Screening crystals that contain aluminium for a given bulk modulus

This section identifies which of 12 crystals that contain aluminium reaches a bulk modulus of 92.34 GPa to within 4.00 GPa. Each candidate is calculated in turn with MACE-MPA-0 in MACE. Values of formation energy for all candidates, known from earlier calculations, are collected in the table below.

```
candidate      structure  formation energy (eV/atom)
La2AlGaO6           C2/m                      -3.149
Al4InSb5             R3m                      -0.147
LaLu2AlO6         Pmn2_1                      -3.412
AlNi2Sb             P4mm                      -0.178
Al4CuPt3              R3                      -0.872
HfAlN               P31m                      -0.778
CrAlFeSb            P2_1                       0.106
TiAlAg2           P4/mmm                      -0.033
TiAl4Mo             P2/c                      -0.307
Y4Al2Si4SnPb         P-1                      -0.496
AlAg3         Cu3Au type                      -0.048
Al3P2N                Pm                      -0.738
```

Earlier results for crystals that contain aluminium show that those with a higher formation energy mostly have a lower bulk modulus. This guides the choice of candidates.

1. We start with HfAlN, which gives 171.83 GPa.
2. This is above the target, so a crystal with a higher formation energy is next: CrAlFeSb, with 0.106 eV/atom. It gives 91.55 GPa.

This crystal meets the target, and no further candidates are examined.